To find which of 10 crystals of four elements reaches a band gap of 1.55 eV, to within 0.10 eV, the candidates go through PBE calculations in VASP one at a time. Before these calculations, the crystal structures were relaxed with PBEsol. The mean atomic mass of every candidate is already known and listed below.

| candidate | structure | mean atomic mass (u) |
|---|---|---|
| TiSi3Sn2O12 | P2 | 31 |
| Hf4Sn2CN | P-3m1 | 122 |
| CsNb2BiO7 | P4/mmm | 58 |
| Y2AlGaPd8 | Cmmm | 94 |
| BaCaRuO4 | I4mm | 49 |
| CaZr2PbO6 | P4/mmm | 53 |
| AlGa2SbAs2 | Pmn2_1 | 73 |
| Sr2LaNbO6 | Pmm2 | 50 |
| MnCo3Ni3Pt | P-4m2 | 75 |
| Ga2Tl2Te3Se | Fmm2 | 126 |

The search is guided by earlier results for crystals of four elements, in which a higher mean atomic mass usually came with a smaller band gap.

The search starts with Sr2LaNbO6, whose band gap turns out to be 2.57 eV. The result is too high. Aiming lower, we pick a candidate with a higher mean atomic mass, namely AlGa2SbAs2 with 73 u, and obtain 0.54 eV. If the last two results are joined by a straight line, the target falls at a mean atomic mass of roughly 62 u. Of the remaining crystals, CsNb2BiO7 (58 u) is nearest, and it yields 1.61 eV. This is the crystal the search was looking for, found after three runs.